One at a time, 15 crystals of two elements are calculated with rSCAN in Quantum ESPRESSO 7.5 until one shows a minimum direct gap of 1.54 eV, within 0.30 eV. Prior to the calculations, r2SCAN was used to relax the crystal structures.

Already known for each candidate is the mean atomic mass, given in the following table.

```json
[
  {"candidate": "KS", "structure": "P-62m", "mean atomic mass (u)": 35.58},
  {"candidate": "SrO2", "structure": "I4/mmm", "mean atomic mass (u)": 39.87},
  {"candidate": "PtS", "structure": "P4_2/mmc", "mean atomic mass (u)": 113.57},
  {"candidate": "SrS2", "structure": "I4/mmm", "mean atomic mass (u)": 50.58},
  {"candidate": "WO3", "structure": "P4/nmm", "mean atomic mass (u)": 57.96},
  {"candidate": "Li3P", "structure": "P6_3/mmc", "mean atomic mass (u)": 12.95},
  {"candidate": "LiF", "structure": "rock salt", "mean atomic mass (u)": 12.97},
  {"candidate": "LiCl", "structure": "rock salt", "mean atomic mass (u)": 21.20},
  {"candidate": "Be2C", "structure": "antifluorite", "mean atomic mass (u)": 10.01},
  {"candidate": "Rb2S", "structure": "antifluorite", "mean atomic mass (u)": 67.67},
  {"candidate": "RbCl", "structure": "rock salt", "mean atomic mass (u)": 60.46},
  {"candidate": "CdS", "structure": "wurtzite", "mean atomic mass (u)": 72.23},
  {"candidate": "Li3N", "structure": "P6_3/mmc", "mean atomic mass (u)": 8.71},
  {"candidate": "BeS", "structure": "zinc blende", "mean atomic mass (u)": 20.54},
  {"candidate": "CdS", "structure": "zinc blende", "mean atomic mass (u)": 72.23}
]
```

The choice is guided by earlier results for crystals of two elements: in these, a higher mean atomic mass mostly comes with a smaller minimum direct gap. To begin with, Li3P is calculated and yields 2.52 eV. Since the result is too high, the next candidate has a higher mean atomic mass. This is LiCl, at 21.20 u, and it gives 7.11 eV. Here the rule of thumb fails: LiCl moved the result away from the target, and the mean atomic mass is clearly not all that counts. The search proceeds. With the result above the target, CdS (wurtzite) is chosen for its higher mean atomic mass of 72.23 u. It gives 1.44 eV. The crystal thus meets the target within the tolerance, and the search ended.